**Search for the strain along [001] under uniaxial stress that gives TiVSi3Ge (C2) a target transverse strain**

Target: a transverse strain of 0.18 % for TiVSi3Ge (C2), within 0.03 %, reached by adjusting the strain along [001] under uniaxial stress. Each run is a PBE calculation in Quantum ESPRESSO. Only the settings -1.6, -0.8, +0.8 and +1.6 % can be used for runs.

First, +1.6 % is tried, giving −0.32 %. So far the result is too low. It is known that a crystal that is stretched in one direction usually shrinks across it. The next setting was therefore +0.8 %, which gave −0.17 %. A linear estimate from the last two runs puts the target near −1.07 %. The closest setting available is −0.8 %, which gives 0.17 %. The target of 0.18 % is met within the tolerance. The search is complete after three runs.